### A wanted change in volume per atom among point defects in crystals that contain arsenic

Question: which of 10 point defects in crystals that contain arsenic reaches a change in volume per atom of −0.377 %, within 0.080 %? I answer it one calculation at a time, with SevenNet-l3i5 in SevenNet. I start from the distances to the site's neighbours calculated earlier for each candidate.

| candidate | crystal structure | defect | mean distance to neighbours (Å) |
|---|---|---|---|
| ZnGeAs2 | I-42d | Cd-doped, cell of 32 atoms | 2.63 |
| Al2SbAs | P-4m2 | Ge-doped, cell of 32 atoms | 2.50 |
| AlInSbAs | R3m | 14.3% Si | 2.70 |
| GaInAsP | Cm | 12.5% Te | 2.74 |
| Al3GaAs3P | R3m | Si-doped, cell of 32 atoms | 2.36 |
| GaAlAs2 | P3m1 | Cd-doped, cell of 36 atoms | 2.65 |
| BAs | zinc blende | P-doped, cell of 54 atoms | 2.01 |
| AlGa2As3 | I-4m2 | Zn-doped, cell of 30 atoms | 2.49 |
| In2SbAs | I-42d | P-doped, cell of 32 atoms | 2.63 |
| Nb3As | Pm-3n | 12.5% Ge | 2.89 |

For point defects in crystals that contain arsenic, I know from earlier results that the change in volume per atom is mostly larger when the distance to the site's neighbours is larger. I pick candidates accordingly.

The first calculation, for Cd-doped GaAlAs2, gives 1.369 %.

That is above the target. Next is P-doped BAs, with a smaller distance to the site's neighbours of 2.01 Å. Result: −0.595 %.

That is below the target. Next is Si-doped Al3GaAs3P, with a larger distance to the site's neighbours of 2.36 Å. Result: −0.425 %.

This crystal meets the target. Done after three runs.